This entry records a search for the biaxial strain in the (0001) plane at which ScInN2 (P3m1) has a minimum direct gap of 1.459 eV, to within 0.010 eV. All runs use PBEsol in FLEUR MaX-R8.1. It should be recorded that runs were possible at 0, +1.2, +2.4 and +3.6 % and at no other settings.

At +3.6 %, the result was 0.766 eV.

Because the first run was made at the extreme setting and its result was too low, the search can proceed in one direction only. The run at +2.4 % followed and gave 1.280 eV.

The result moved towards the target without reaching it. A run further on, at +1.2 %, gave 1.440 eV.

The direction was correct but the step too small. Continuing to 0 % gave 1.466 eV.

The result agrees with the target of 1.459 eV within the tolerance, so no further runs are needed. The search took four runs.

Interpolating between the runs, exactly 1.459 eV would be reached at about +0.32 %.

The following table lists the runs in the order of their execution.

| strain (%) | minimum direct gap (eV) |
|---|---|
| 3.6 | 0.766 |
| 2.4 | 1.280 |
| 1.2 | 1.440 |
| 0 | 1.466 |